### Screening films with (110) faces that contain copper for a target surface energy

Calculations with EAM in LAMMPS 22 Jul 2025 were run on one candidate at a time to find which of 9 films with (110) faces that contain copper had a surface energy of 1.203 J/m², within 0.050 J/m². Values of mean nearest-neighbour distance for each candidate, taken from earlier calculations, were as follows.

| candidate | crystal structure | film | mean nearest-neighbour distance (Å) |
|---|---|---|---|
| Cu2AgPt(110) | Pmm2 | 6.6 Å | 2.5649 |
| Ti2AlCu(110) | Pmmm | 4.7 Å | 2.7054 |
| NiCu(110) | P4/mmm | 3.5 Å | 2.5149 |
| CuPd(110) | CsCl type | 6.4 Å | 2.5639 |
| CoNiCu(110) | I4mm | 5.3 Å | 2.4869 |
| CoCuPt2(110) | Pmmm | 6.5 Å | 2.5558 |
| CoNi2Cu(110) | P4mm | 7.1 Å | 2.4842 |
| Zr2Cu(110) | I4/mmm | 9.0 Å | 2.7714 |
| NiCu2(110) | C2/m | 9.9 Å | 2.4840 |

Among films with (110) faces that contain copper, a larger mean nearest-neighbour distance had mostly gone with a lower surface energy in earlier results, and the choice was guided by this. CuPd(110) was calculated first and gave 1.555 J/m². The value was too high. The search moved to a larger mean nearest-neighbour distance with Cu2AgPt(110) (2.5649 Å), which gave 1.599 J/m². Contrary to the rule of thumb, Cu2AgPt(110) moved the result away from the target. This showed that mean nearest-neighbour distance alone did not decide the outcome, and the search went on. To bring the value down toward the target, Ti2AlCu(110) was taken next for its larger mean nearest-neighbour distance of 2.7054 Å. The result was 1.227 J/m². This crystal was accepted as the one sought, which ended the search.